In this part I wanted to find out at which biaxial strain in the (0001) plane the mean nearest-neighbour distance of Hf3TeSe3S2 (P3m1) reaches 2.6481 Å, within 0.0010 Å. To answer this I ran calculations with rev-vdW-DF2 in CP2K 2026.2. The settings available to me were -1.2, 0, +1.2 and +2.4 %, and no others.

I started at +2.4 % and got 2.6576 Å. Because stretching a crystal usually moves its atoms apart, and my value was too high, I tried 0 % next and obtained 2.6385 Å. Using the last two runs for a linear estimate, I expected the target at roughly +1.2 %. At +1.2 %, the closest setting I had, the result was 2.6477 Å. The result is within the tolerance, which ended the search after three runs.